Search over biaxial strain in the (001) plane for a given mean nearest-neighbour distance in TaFeSb (half-Heusler)

This section looks for the biaxial strain in the (001) plane at which the mean nearest-neighbour distance of TaFeSb (half-Heusler) is 2.547 Å, within 0.001 Å. All runs use WC in GPAW 26.7.0. The accessible settings are limited to -1, -0.5, 0, +0.5 and +1 %, and no intermediate values can be run.

At +1 %, the first run gives 2.566 Å. Physically, stretching a crystal usually moves its atoms apart. The value so far being too high, the next run uses +0.5 % and produces 2.560 Å.

A straight line through the last two runs reaches the target at about -0.58 %. The nearest available setting is -0.5 %, which gives 2.548 Å. This is within the tolerance of the target, and the search ends.

In order of execution, the runs discussed so far are summarized below.

| strain (%) | mean nearest-neighbour distance (Å) |
|---|---|
| 1 | 2.566 |
| 0.5 | 2.560 |
| -0.5 | 2.548 |